The task is to find, among 9 yttrium-doped crystals, a crystal whose substitution energy is 2.30 eV to within 0.10 eV. I run MACE-MPA-0 calculations in MACE for one candidate after another.

From earlier calculations I already know the change in volume per atom of each candidate:

| candidate | crystal structure | defect | change in volume (%) |
|---|---|---|---|
| HfC | rock salt | Y-doped, cell of 32 atoms | 1.7 |
| Hf2Si3C5 | P3m1 | Y-doped, cell of 40 atoms | 1.0 |
| Li3LaMn2 | P6/mmm | Y-doped, cell of 36 atoms | -0.8 |
| ZrTiMoSi6 | P2 | Y-doped, cell of 36 atoms | 1.2 |
| LaMg2TaO6 | R-3 | Y-doped, cell of 40 atoms | -1.3 |
| Sc4C3 | I-43d | Y-doped, cell of 56 atoms | 0.8 |
| HfSnO4 | Cmmm | Y-doped, cell of 24 atoms | 3.2 |
| ThGa2 | P6/mmm | Y-doped, cell of 24 atoms | -0.7 |
| MgSc2S4 | spinel | Y-doped, cell of 28 atoms | 1.6 |

Among yttrium-doped crystals, a larger change in volume per atom mostly goes with a higher substitution energy, as earlier results show. This tells me which candidate to try. I begin the search with Y-doped MgSc2S4 and obtain a substitution energy of -0.34 eV. Since the value is too low, I choose a crystal with a larger change in volume per atom, namely Y-doped HfSnO4 at 3.2 %. Its result is 2.36 eV. This candidate is the one I wanted, found after two runs.